We want to find, among 15 crystals that contain antimony, one with a longitudinal speed of sound of 3.9 km/s (within 0.1 km/s). Each candidate is calculated in turn using MACE-MPA-0 in MACE 0.3.16. The table below lists the mean atomic mass of each candidate, which is known in advance.

```
candidate            mean atomic mass (u)
AlGaIn4Sb6 (Pm)                    107.21
Al2GaIn3Sb4As2 (Cm)                 92.09
Ta4Fe4BiSb3 (P-43m)                126.79
Zn4Bi3Sb (P-6m2)                   126.28
Y3SbP2 (Immm)                       75.07
Al2SbP (P-4m2)                      51.67
LaRhSb (P-62m)                     121.19
TlSn2SbO6 (Amm2)                    65.96
Al2Ga4SbAs2P3 (Cm)                  58.12
InCdSbS (R3m)                       95.26
GaInSb2 (R3m)                      107.02
MnReSb8 (P1)                       121.52
GaSbSe3 (Cc)                        85.68
AlGa2BSb4 (Cm)                      83.03
TaSbO5 (P1)                         54.67
```

Among crystals that contain antimony, the earlier results show a trend: a higher mean atomic mass mostly comes with a lower longitudinal speed of sound. This tells us where to look. For the first calculation I took TaSbO5. The result is 6.7 km/s. Too high, so the next choice is LaRhSb, whose mean atomic mass is higher at 121.19 u. The result is 3.9 km/s. This crystal matches the target within tolerance, which ends the search.